## Screening crystals of space group P-4m2 for a given effective electron mass

Target: an effective electron mass of 0.30 mₑ, within 0.02 mₑ. Candidates: 13 crystals of space group P-4m2. Each is calculated in turn with PBEsol in VASP. Earlier calculations give the band gap of each candidate:

| candidate | band gap (eV) |
|---|---|
| YScN2 | 1.726 |
| Li4Hf2SiGeO10 | 4.688 |
| YInN2 | 0.522 |
| LiAl3As2Se2 | 1.758 |
| BaLiCuO2 | 1.989 |
| LiIn3As2Se2 | 0.300 |
| YAlN2 | 0.778 |
| Rb4Al3GaO8 | 3.169 |
| Al2GaIn3As6 | 0.352 |
| Cd6SeS5 | 0.855 |
| GeSiC2 | 1.378 |
| YGaN2 | 0.373 |
| Zr4Hf2Ni3Pt3Ge6 | 0.438 |

Earlier results for crystals of space group P-4m2 show that a larger band gap mostly goes with a larger effective electron mass. This guides the choice.

Run 1 is Rb4Al3GaO8. Its effective electron mass comes out as 0.38 mₑ. Too high, so the search moves to a smaller band gap. BaLiCuO2 has 1.989 eV and gives 0.47 mₑ. The result for BaLiCuO2 moved away from the target, against the rule of thumb. So the band gap is not all that counts. The search goes on. Since the value lies above the target, Cd6SeS5 is chosen for its smaller band gap of 0.855 eV. It yields 0.10 mₑ. A straight line through the last two results puts the target at a band gap of about 1.468 eV. Of the candidates left, GeSiC2 comes nearest, with 1.378 eV. It gives 0.30 mₑ. This crystal meets the target. Done.